### Finding a crystal with a chosen electronic permittivity among crystals that contain zinc

We have 10 crystals that contain zinc, and we want to find one with an electronic permittivity of 6.069, within 0.100. The electronic permittivity is calculated with r2SCAN in the unnamed plane-wave code, one candidate at a time. These calculations did not relax the structures themselves. The structures had already been relaxed with PBEsol.

For each candidate, the minimum direct gap is already known from earlier calculations. The table that follows lists them.

| candidate | structure | minimum direct gap (eV) |
|---|---|---|
| Zn2CdSe2S | P3m1 | 1.756 |
| MgZnS2 | P-4m2 | 3.273 |
| MgZnSe2 | P-4m2 | 2.464 |
| MgZnTe2 | P-4m2 | 2.157 |
| Zn2SeS | P-4m2 | 2.234 |
| K4ZnP2 | R-3m | 1.473 |
| Zn2SeS | P3m1 | 2.118 |
| Mg3ZnO4 | Cmmm | 4.223 |
| MgZnO2 | P-4m2 | 2.509 |
| MgZnO2 | R-3m | 3.697 |

When we choose among the candidates, a pattern from earlier results helps. In crystals that contain zinc, those with a larger minimum direct gap mostly have a lower electronic permittivity.

To begin, we calculate Mg3ZnO4 and obtain an electronic permittivity of 3.353.

Too low. So the next pick has a smaller minimum direct gap. Zn2SeS (P3m1), with 2.118 eV, gives 5.885.

Since the value is too low, a crystal with a smaller minimum direct gap is chosen next. This is Zn2CdSe2S, with 1.756 eV, and it gives 6.103.

This matches the target of 6.069, so this crystal is the one we were looking for. The search took three runs.